Search over 8 scandium-doped crystals that contain carbon for a change in volume per atom of 0.30 %, to within 0.05 %. Calculations: PET-OMat-S in UPET 0.3.1, one crystal at a time. Table of distances to the site's neighbours for the candidates, taken from earlier calculations:

| candidate | crystal structure | defect | mean distance to neighbours (Å) |
|---|---|---|---|
| TiSiC2 | P3m1 | Sc-doped, cell of 36 atoms | 2.1696 |
| Ti2TaSi3C6 | P3m1 | Sc-doped, cell of 36 atoms | 2.1666 |
| ZrHfC2 | P4/mmm | Sc-doped, cell of 32 atoms | 2.3473 |
| TiTa3C4 | Pmmm | Sc-doped, cell of 32 atoms | 2.2686 |
| HfTaNbC3 | P-3m1 | Sc-doped, cell of 36 atoms | 2.3134 |
| Zr2Hf3C5 | R-3m | Sc-doped, cell of 30 atoms | 2.3564 |
| HfNbAlC | P-3m1 | Sc-doped, cell of 32 atoms | 2.2814 |
| Ti2GeC | P6_3/mmc | Sc-doped, cell of 32 atoms | 2.2398 |

Within scandium-doped crystals that contain carbon, earlier results suggest that a larger distance to the site's neighbours mostly means a smaller change in volume per atom. Candidates picked with that in mind. Started with Sc-doped HfNbAlC. Its change in volume per atom comes out at 0.23 %. Since the last result is too low, tried Sc-doped Ti2GeC (a smaller distance to the site's neighbours, 2.2398 Å) and got 1.40 %. The last two results, joined by a straight line, meet the target at a distance to the site's neighbours of about 2.2789 Å. Of the remaining crystals, Sc-doped TiTa3C4 (2.2686 Å) is closest. It gives 0.33 %. This is the crystal sought (target 0.30 %). Search stopped after three runs.